**Biaxial strain in the (10-10) plane and the mean nearest-neighbour distance of HfRhGe (P-62m)**

We search for the biaxial strain in the (10-10) plane that brings the mean nearest-neighbour distance of HfRhGe (P-62m) to 2.5827 Å within 0.0020 Å, using r2SCAN in VASP 6.6.1. The setup permits calculations at -3, -1.5, 0, +1.5 and +3 % and at no other settings.

A first calculation at 0 % returns 2.6034 Å. The current result is too high, and stretching a crystal usually moves its atoms apart. The search therefore tries −1.5 % next and obtains 2.5838 Å. This is close enough to 2.5827 Å to meet the tolerance, so no further runs follow.